The aim is the share of Se replaced by S that brings the density of GaIn3Se4 (Pm) to 5.276 g/cm³ within 0.040 g/cm³. The calculations use PET-OMat-S+D3(BJ) in UPET 0.3.1. Calculations are available only at 0, 25, 50, 75 and 100 %.

The first run, at 0 %, gives 5.411 g/cm³. Because the first run, at the end of the range, produced a value above the target, the search continued on the only side left. The run at 25 % gave 5.195 g/cm³. Neither 0 % nor 25 % reaches 5.276 g/cm³ within the tolerance, although the two neighbouring settings bracket it. A linear fit through both results gives about 16 %. The best available setting is 25 %, with 5.195 g/cm³.